The task is to pick, from 12 crystals of space group Imm2, a crystal whose band gap is 1.45 eV, give or take 0.10 eV. Each candidate is calculated in turn with SCAN, using GPAW. The crystal structures used here were relaxed beforehand with a different method, PBE.

The table below lists the mean atomic mass of each candidate, which is already known:

| candidate | mean atomic mass (u) |
|---|---|
| TaNbAsP | 94.94 |
| AlGa2N3 | 34.74 |
| Ga3AsP2 | 57.67 |
| AlGa2Sb3 | 88.62 |
| GaIn2SbAs2 | 95.16 |
| NaNO2 | 17.25 |
| AlGa2P3 | 43.23 |
| AlIn4P5 | 64.11 |
| Na2Bi2SeS3 | 79.89 |
| GeSb2Te3Se | 111.13 |
| Al2GaAs2P | 50.75 |
| AlGa2As3 | 65.20 |

Earlier results for crystals of space group Imm2 show that those with a higher mean atomic mass mostly have a smaller band gap. We can use this to guide our choice among the candidates.

We begin the search with GaIn2SbAs2. The result is 0.00 eV. Since the value is too low, a crystal with a lower mean atomic mass is chosen next. This is Ga3AsP2, with 57.67 u, and it gives 1.46 eV. Because this result is within the tolerance, this crystal is the one we were looking for.